**Search over pressure for a target minimum direct gap in H11C16N3 (P-1)**

The aim is to find the pressure for which H11C16N3 (P-1) has a minimum direct gap of 1.78 eV, with a tolerance of 0.02 eV. Each run is a calculation with r2SCAN in VASP. All crystal structures were first relaxed with HSE06+D3, and the calculations were then done on those structures. Results can be looked up for the settings 0, 1, 2, 3 and 4 GPa, but not for any intermediate setting.

The first run, at 0 GPa, gives 2.06 eV. The first run was made at an extreme setting, and the result was above the target. Only one side of the range is left to try. With 1 GPa the value is 1.95 eV.

From a linear estimate based on the last two runs, the target should lie at about 2.5 GPa. Running at 3 GPa, the closest available setting, gives 1.77 eV. Since this is within the tolerance, the search is complete.